Our aim was to tune the isotropic strain until the energy above the undeformed crystal of PbTe (rock salt) came within 2 meV/atom of 34 meV/atom. All runs were done in the unnamed plane-wave code with r2SCAN. The calculations could be done at +0.5, +1, +1.5, +2, +2.5 and +3 % only.

At +1.5 %, the result is 9 meV/atom.

Since the energy rises as the crystal is deformed further and our value was too low, it made sense to try +3 % next. That run gave 33 meV/atom.

That lies within the tolerance of the target, so no more runs are needed.